Search among crystals of space group Cmmm for a given mean nearest-neighbour distance

With PBE in VASP 6.6.1, 11 crystals of space group Cmmm are calculated one at a time until a mean nearest-neighbour distance within 0.0400 Å of 2.8955 Å is found. The candidates with their known mean atomic mass are as follows.

```
candidate    mean atomic mass (u)
Ga7InN8                      44.7
Mn2AlGa2                     55.3
CoMoSi4                      44.5
Ga2Tl2Te3Se                 126.2
SnPb3Se4                    132.0
Ba4BiSb                     146.7
ZnHgO2                       74.5
SiGeO4                       27.5
HfTiTa2O8                    59.7
Pb2Br2O                     118.0
LaEuAl8                      50.7
```

Earlier results for crystals of space group Cmmm show that those with a higher mean atomic mass mostly have a larger mean nearest-neighbour distance. This guides the choice of candidates.

ZnHgO2 is calculated first, giving a mean nearest-neighbour distance of 2.0647 Å. The result falls short of the target. The next candidate therefore has a higher mean atomic mass: Ba4BiSb (146.7 u), which gives 3.6034 Å. Estimate (straight line through the last two results): mean atomic mass about 113.5 u. Nearest remaining: Pb2Br2O (118.0 u). Result: 2.7750 Å. Linear estimate from the last two results: a mean atomic mass of about 122.2 u. The closest candidate left is Ga2Tl2Te3Se, at 126.2 u, which gives 2.8041 Å. This is too low, so a crystal with a higher mean atomic mass is taken next: SnPb3Se4, with 132.0 u. It gives 3.0741 Å. After five runs, the search was stopped. The selection rule, applied to the data collected, places the required mean atomic mass between 126.2 u and 132.0 u. No untried candidate lies within these bounds. Nearest result: Ga2Tl2Te3Se, with 2.8041 Å.